Which of 12 films with (11-20) faces has an electron affinity of 3.92 eV, within 0.08 eV? We calculate the electron affinity with PBEsol in GPAW 26.7.0, one candidate at a time. Before these calculations, we relax the crystal structures with PBE.

The table lists the band gap of every candidate, taken from earlier calculations.

<table>
<tr><th>candidate</th><th>crystal structure</th><th>film</th><th>band gap (eV)</th></tr>
<tr><td>Al2PN(11-20)</td><td>R3m</td><td>6.9 Å</td><td>1.302</td></tr>
<tr><td>ZnCdSe2(11-20)</td><td>P3m1</td><td>6.3 Å</td><td>1.835</td></tr>
<tr><td>AlGa2SbP2(11-20)</td><td>P3m1</td><td>6.1 Å</td><td>0.281</td></tr>
<tr><td>ZnCdHgSe3(11-20)</td><td>P3m1</td><td>8.6 Å</td><td>1.106</td></tr>
<tr><td>GeSnTeSe(11-20)</td><td>R3m</td><td>8.5 Å</td><td>0.725</td></tr>
<tr><td>AlGaCu2O4(11-20)</td><td>P-3m1</td><td>4.4 Å</td><td>0.808</td></tr>
<tr><td>Mg3TeSeS(11-20)</td><td>P3m1</td><td>8.6 Å</td><td>2.227</td></tr>
<tr><td>SiSnC2(11-20)</td><td>P6_3mc</td><td>8.4 Å</td><td>0.358</td></tr>
<tr><td>AlBiO3(11-20)</td><td>R3c</td><td>8.1 Å</td><td>2.773</td></tr>
<tr><td>Zn4TeSe2S(11-20)</td><td>P3m1</td><td>6.1 Å</td><td>2.120</td></tr>
<tr><td>NaYF4(11-20)</td><td>R-3m</td><td>3.9 Å</td><td>6.662</td></tr>
<tr><td>SrCaCu2Sb2(11-20)</td><td>P-3m1</td><td>4.5 Å</td><td>1.075</td></tr>
</table>

For films with (11-20) faces, earlier results link a larger band gap to a smaller electron affinity in most cases. We let this steer the search.

Our first choice, GeSnTeSe(11-20), yields 4.11 eV.

The value is too high. Next comes SrCaCu2Sb2(11-20), whose band gap of 1.075 eV is larger, and it gives 2.93 eV.

The value is too low. Next comes AlGaCu2O4(11-20), whose band gap of 0.808 eV is smaller, and it gives 3.90 eV.

With this crystal the search is complete after three runs, since it is the one we are looking for.